The question was which of 10 crystals that contain zinc had an effective hole mass of 0.35 mₑ, within 0.05 mₑ. We calculated the effective hole mass one candidate at a time, with PBE+D3(BJ) in GPAW.

Earlier work had computed the minimum direct gap for all candidates. The values follow.

| candidate | minimum direct gap (eV) |
|---|---|
| ZnSnO2 (Cm) | 1.2 |
| ZnSnO2 (P2_1/m) | 1.4 |
| Zn3TeSeS (P3m1) | 0.4 |
| Zn2CdTe3 (P6_3mc) | 0.9 |
| ZnO (wurtzite) | 0.8 |
| HfZnAl2O6 (P-3m1) | 1.2 |
| ZnSnS3 (P3m1) | 0.9 |
| K2ZnH2Br2 (P4/mmm) | 2.8 |
| Zn2AsI (R3m) | 0.4 |
| Zn2HgTe3 (P6_3mc) | 0.3 |

Earlier results for crystals that contain zinc showed a pattern. Those with a larger minimum direct gap mostly had a larger effective hole mass. This guided the choice.

Zn2CdTe3 was calculated first. The effective hole mass was 0.23 mₑ. Too low. The next candidate needed a larger minimum direct gap. ZnSnO2 (Cm) had 1.2 eV and gave 0.35 mₑ. That result lay within the tolerance. This was the crystal looked for, found after two runs.